## Searching crystals that contain tin for a chosen density of states near the Fermi level

Using r2SCAN in the unnamed code, we will calculate the density of states near the Fermi level of 10 crystals that contain tin one by one until we find one at 0.21 states/eV per atom, allowing a deviation of 0.01 states/eV per atom. Before these calculations, the crystal structures had been relaxed with r2SCAN+rVV10.

To guide the choice, the table below gives the known mean atomic mass for every candidate.

| candidate | structure | mean atomic mass (u) |
|---|---|---|
| Si2SnC3 | P3m1 | 35.2 |
| WSnSe4 | P3m1 | 103.1 |
| HfSiSnC | R3m | 84.3 |
| Sn2Te3Se | P3m1 | 116.5 |
| MoSnSeS3 | Pm | 65.0 |
| TaSnTe4 | P2/m | 135.0 |
| ZnCuSn2O4 | P4mm | 53.8 |
| SnGeSiC | R3m | 57.9 |
| SiSn3C2 | P3m1 | 68.0 |
| WSnTe4 | P3m1 | 135.5 |

Among crystals that contain tin, those with a higher mean atomic mass have mostly shown a higher density of states near the Fermi level in earlier results. That rule guides the choice here.

1. We begin with WSnSe4. Its calculated density of states near the Fermi level is 0.24 states/eV per atom.
2. Because the result is too high, we choose HfSiSnC, whose mean atomic mass of 84.3 u is lower. Its result is 0.51 states/eV per atom.
3. Here HfSiSnC breaks the rule of thumb, since its result lies further from the target. This shows that mean atomic mass is not everything, so we keep searching. Because the result is too high, we choose Si2SnC3, whose mean atomic mass of 35.2 u is lower. Its result is 0.14 states/eV per atom.
4. From the last two results, a linear estimate points to a mean atomic mass of roughly 44.5 u. We try ZnCuSn2O4, whose mean atomic mass of 53.8 u is nearest, and obtain 0.21 states/eV per atom.

That value is close enough to the target of 0.21 states/eV per atom, and this crystal is the one the search was after. It took four runs.